Control of density in IrMoO5 (Amm2) by biaxial strain in the (001) plane

Using VASP 6.6.1 at the PBEsol level, we search for the biaxial strain in the (001) plane at which IrMoO5 (Amm2) attains a density of 6.65 g/cm³, to within 0.03 g/cm³. The settings considered here are limited to -2.4, -1.2, 0, +1.2 and +2.4 %.

The first calculation, at 0 %, gives 6.76 g/cm³.

The result to date is too high. It is established that stretching a crystal usually lowers its density, so the search continues with +2.4 %, for which a value of 6.51 g/cm³ is obtained.

The last two runs, joined by a straight line, indicate a setting of about +1.1 %. The nearest available choice is +1.2 %, returning 6.63 g/cm³.

The target is reproduced within the tolerance, and the search terminates at this point.

A chronological summary of all runs discussed above is provided in the table that follows.

```
strain (%),density (g/cm³)
0,6.76
2.4,6.51
1.2,6.63
```